### Matching a desired surface energy across films that contain indium

The question here is which of 15 films that contain indium has a surface energy of 1.270 J/m², within 0.040 J/m², with the surface energy calculated for one candidate at a time at the SevenNet-l3i5 level in SevenNet. Earlier calculations provide the mean nearest-neighbour distance for every candidate, as summarised below.

| candidate | crystal structure | film | mean nearest-neighbour distance (Å) |
|---|---|---|---|
| AlIn2As3(100) | I-4m2 | 6.3 Å | 2.5783 |
| GaInBi2(001) | P4_2/nmc | 9.9 Å | 2.9797 |
| MgAlInO4(11-20) | R3m | 5.0 Å | 1.9155 |
| LiInSi2O6(001) | C2/c | 7.6 Å | 1.7004 |
| In2SbP(11-20) | R-3m | 8.0 Å | 2.7306 |
| GaInO3(001) | C2/m | 17.7 Å | 1.9162 |
| InNi2Bi(100) | Pmn2_1 | 4.1 Å | 2.5535 |
| AlInSbN(11-20) | P3m1 | 7.8 Å | 2.1149 |
| GaInSbP(11-20) | P3m1 | 4.3 Å | 2.4607 |
| In3Ni2(10-10) | P-3m1 | 3.8 Å | 2.5954 |
| InCuSe2(110) | I-42d | 8.3 Å | 2.4423 |
| In4P3N(11-20) | R3m | 8.1 Å | 2.3845 |
| ScInCdO4(11-20) | R3m | 3.5 Å | 2.0659 |
| Sc3In2N5(100) | C2/m | 9.2 Å | 2.1622 |
| In2AsP(11-20) | R3m | 6.3 Å | 2.6021 |

Among films that contain indium, earlier results indicate that a larger mean nearest-neighbour distance mostly goes together with a lower surface energy, which served as a guide in selecting the next candidate.

1. The search starts with InNi2Bi(100), for which the calculation gives 0.429 J/m².
2. Too low a result leads next to GaInO3(001), whose mean nearest-neighbour distance of 1.9162 Å is smaller, and the calculation gives 1.244 J/m².

This crystal is therefore the one that was sought, and the search ended there.